**A crystal with a chosen density among crystals that contain magnesium**

Among 9 crystals that contain magnesium, we search for a density of 3.31 g/cm³, with a tolerance of 0.09 g/cm³. The density is calculated for one candidate after another, with LDA in GPAW.

Below is the known mean atomic mass for each candidate.

```
candidate   structure  mean atomic mass (u)
LiMg2        P6_3/mmc                  18.5
Mg2TiSnO6        Pmm2                  31.1
Lu2Mg3Sc        P-3m1                  78.0
Mg3Ni      Cu3Au type                  32.9
MgZnO2          P-6m2                  30.4
MgZnF4           Cmmm                  27.6
Mg5HgTe6         P3m1                  90.6
MgHg        CsCl type                 112.4
Mg4GePb        P4/mmm                  62.8
```

For crystals that contain magnesium, earlier results show that the mean atomic mass and the density mostly rise together. So a higher mean atomic mass points to a higher density. I chose candidates with this in mind.

The first candidate is Mg4GePb. Its density comes out as 4.53 g/cm³.

Since the result is too high, we look for a lower mean atomic mass. Mg3Ni has 32.9 u. Its result is 3.33 g/cm³.

The target is met by Mg3Ni, at 3.33 g/cm³. In total we made two runs.